The question is at which pressure the mean nearest-neighbour distance of La2ScInO6 (P2_1/c) reaches 2.1607 Å, within 0.0020 Å. I answered it with PET-OMAD-S calculations in UPET 0.3.1. The only settings I can do runs at are 0, 3, 6 and 9 GPa.

At 0 GPa the first calculation gives 2.1732 Å.

The current value is too high. I went to 3 GPa because pressure usually brings the atoms closer together, and that run returned 2.1595 Å.

That meets the target within the tolerance, after two runs.